We search 10 films that contain tantalum for a surface energy of 3.356 J/m², within 0.080 J/m². Each candidate is calculated in turn with PBEsol in the unnamed code. For each candidate, the mean nearest-neighbour distance is known from earlier work. The table collects these results.

| candidate | crystal structure | film | mean nearest-neighbour distance (Å) |
|---|---|---|---|
| NaTaO3(11-20) | R3c | 11.0 Å | 1.9807 |
| TaNb2WO8(010) | Cmm2 | 7.0 Å | 1.9330 |
| TaCrO4(100) | Pmn2_1 | 9.1 Å | 1.8366 |
| TaNb3Ru4(010) | Cmmm | 5.9 Å | 2.5927 |
| Y4TaN5(110) | I4 | 15.8 Å | 2.2115 |
| ZrTaNb2N4(11-20) | P3m1 | 6.0 Å | 2.0695 |
| TiTaNb2C4(110) | P4mm | 4.4 Å | 2.1261 |
| TaNb3N4(100) | Imm2 | 7.4 Å | 2.0902 |
| TaNb3S8(100) | Cmmm | 8.5 Å | 2.3517 |
| TaW3Mo(010) | Fmm2 | 6.7 Å | 2.6921 |

The choice follows a trend seen in earlier results for films that contain tantalum. Those with a larger mean nearest-neighbour distance mostly have a higher surface energy.

We start with TaNb2WO8(010). The calculated surface energy is 1.164 J/m². Since the result is too low, TaNb3Ru4(010) comes next. Its mean nearest-neighbour distance of 2.5927 Å is larger. The calculation gives 3.272 J/m². By a straight line through the last two results, the target needs a mean nearest-neighbour distance of about 2.6190 Å. We pick TaW3Mo(010), whose mean nearest-neighbour distance of 2.6921 Å is closest. It gives 3.396 J/m². This is the crystal that was sought.